## Finding the biaxial strain in the (001) plane that gives Cd3SnTe2Se2 (C2/m) a chosen density

At which biaxial strain in the (001) plane does the density of Cd3SnTe2Se2 (C2/m) reach 7.07 g/cm³, within 0.01 g/cm³? We answer this with PBEsol calculations in VASP. The setting must come from the list -1, 0, +1 and +2 %, as these are the only values at which a run is possible.

The search opens with a run at +2 %. It yields 6.90 g/cm³. So far the value is too low. Given that stretching a crystal usually lowers its density, the search turns to +1 %, where the calculation yields 6.98 g/cm³. Drawing a straight line through the last two results, we expect the target at about -0.1 %. The nearest setting we can use is 0 %, which yields 7.07 g/cm³. Here the result reaches the target of 7.07 g/cm³ within the tolerance, and the search ends.